Tuning the volume per atom of SnO (litharge) by biaxial strain in the plane normal to [001]

We want the biaxial strain in the plane normal to [001] at which SnO (litharge) has a volume per atom of 17.53 Å³, with a tolerance of 0.03 Å³. Each run is an r2SCAN+rVV10 calculation in the unnamed plane-wave code. Runs can be done at -0.49, -0.38, 0, +1.07, +1.21 and +1.8 %, and at no other setting.

Starting at -0.49 %, the calculation gives 17.02 Å³. At this point the result is too low. It is known that stretching a crystal usually gives it more volume. Applying this, the next setting is 0 %, and the run gives 17.14 Å³. The linear estimate from the last two runs is about +1.59 %. At +1.8 %, the nearest available setting, the result is 17.53 Å³. This is within the tolerance, so the search ends.

For reference, the runs described so far are given below in the order of calculation.

```
strain (%),volume per atom (Å³)
-0.49,17.02
0,17.14
1.8,17.53
```